**Finding the pressure that gives ZnCd2Te3 (I-4m2) a target change in volume per atom**

Using VASP 6.6.1 at the PBEsol level, we search for the pressure that brings the change in volume per atom of ZnCd2Te3 (I-4m2) to -5.83 % within 0.30 %. We considered exclusively the values 1, 2, 3 and 4 GPa.

We start at 2 GPa and obtain -4.00 %. This is too high, and one run does not indicate the direction, so a second run at 3 GPa follows. It gives -5.73 %. Since this matches the target of -5.83 % within the tolerance, no further runs are needed.